## Choice of the pressure for a given volume per atom of ScS (rock salt)

We search for the pressure that brings the volume per atom of ScS (rock salt) to 17.044 Å³ ± 0.060 Å³. All runs use r2SCAN in the unnamed code. Runs are possible only at 0, 2, 4 and 8 GPa.

We start at 2 GPa. The result is 17.344 Å³. The last result is too high, and pressure lowers the volume per atom. The next setting is 4 GPa. It yields 17.055 Å³. This lies within the tolerance. The search stops here, after two runs.